Using LDA (VWN) in FLEUR MaX-R8.1, I compute the minimum direct gap of one candidate after another among 14 crystals of space group P3m1 until one is at 0.91 eV to within 0.04 eV. The structures are not relaxed at this level. I took them from an r2SCAN relaxation done beforehand. Candidates with their mean atomic mass, known in advance:

| candidate | mean atomic mass (u) |
|---|---|
| CdPbTe2 | 143.70 |
| MgZn2O3 | 33.84 |
| CdPbSe2 | 119.39 |
| GaAlN2 | 31.18 |
| Al2GaAs3 | 58.08 |
| Al5InN6 | 27.81 |
| BeCd2Se3 | 78.46 |
| CaZn2O3 | 36.47 |
| MgPb2Se2S | 104.78 |
| InAlN2 | 42.45 |
| AlGa2P3 | 43.23 |
| Zn2Pb2SeS3 | 90.04 |
| Zn3HgS4 | 65.62 |
| Zn2Cd2SeS3 | 66.34 |

From what I have seen before for crystals of space group P3m1, the minimum direct gap tends to fall as the mean atomic mass rises. I pick candidates on that basis.

Starting with BeCd2Se3, I get a minimum direct gap of 0.67 eV. That is too low, so next is a crystal with a lower mean atomic mass: Zn3HgS4, at 65.62 u. It gives 0.65 eV. I expected Zn3HgS4 to come closer, but it moved away. The mean atomic mass does not tell the whole story. To bring the value up I chose AlGa2P3, whose mean atomic mass of 43.23 u is lower. Its result is 1.74 eV. Linear estimate: mean atomic mass about 60.28 u. Nearest remaining: Al2GaAs3, 58.08 u. Result: 0.94 eV. Close enough to 0.91 eV. This is the one.